Which shear strain between [11-20] and [1-100] gives SiC (wurtzite) the mean nearest-neighbour distance I want

I wanted the shear strain between [11-20] and [1-100] at which SiC (wurtzite) has a mean nearest-neighbour distance of 1.8844 Å, to within 0.0010 Å. To find it, I ran PBEsol in VASP. Runs are possible at 0, +2.25, +4.5 and +6.75 % and at no other settings.

I began with +4.5 % and got 1.8712 Å. Too low so far. With only one point the direction is unclear, so the second run is at +2.25 %, giving 1.8776 Å. The linear estimate from the last two points is about -0.1 %. I ran the closest available setting, 0 %, and got 1.8843 Å. This meets the target of 1.8844 Å within the tolerance, and I stopped after three runs.

Below is the full list of runs, in the same order as I carried them out.

```
strain (%)  mean nearest-neighbour distance (Å)
4.5                                      1.8712
2.25                                     1.8776
0                                        1.8843
```